### Selecting from films with (100) faces by ionisation energy

Among 16 films with (100) faces, which one has an ionisation energy of 7.16 eV (within 0.10 eV)? We compute candidates singly with PBEsol in VASP. Earlier calculations give the mean nearest-neighbour distance of each candidate, as the following table lists.

| candidate | crystal structure | film | mean nearest-neighbour distance (Å) |
|---|---|---|---|
| NaNO2(100) | Imm2 | 3.5 Å | 1.522 |
| Al2GaAs2P(100) | Imm2 | 9.9 Å | 2.394 |
| MgZnHgTe3(100) | Imm2 | 6.7 Å | 2.688 |
| ZrO2(100) | P4_2/nmc | 3.6 Å | 1.985 |
| NaZnP(100) | P4/nmm | 10.0 Å | 2.584 |
| Ti4SeO7(100) | – | 12 Å, Se at the surface | 1.882 |
| LaNbSi2O8(100) | I-4m2 | 6.9 Å | 1.732 |
| Li3Al2GaO6(100) | C2/m | 8.7 Å | 1.868 |
| Mg2Sn3O8(100) | C2/m | 4.9 Å | 1.971 |
| Zn6TeSe3S2(100) | C2 | 6.0 Å | 2.332 |
| Mg5TeS4(100) | I-4m2 | 4.1 Å | 2.398 |
| SnO2(100) | rutile | 7.1 Å | 2.031 |
| Te8Se(100) | C2 | 11.1 Å | 2.778 |
| HfTiO4(100) | C2/m | 15.1 Å | 1.942 |
| GeSnO4(100) | Cmmm | 6.5 Å | 1.894 |
| Ga2InAs2P(100) | I-4m2 | 4.0 Å | 2.387 |

To choose candidates, we use a trend from earlier results: among films with (100) faces, a larger mean nearest-neighbour distance mostly comes with a lower ionisation energy.

We start with ZrO2(100), which gives 6.15 eV.

That is too low, so we take a crystal with a smaller mean nearest-neighbour distance: LaNbSi2O8(100), with 1.732 Å. It gives 7.21 eV.

With this the target 7.16 eV is reached, and this crystal is our answer. The search uses two runs.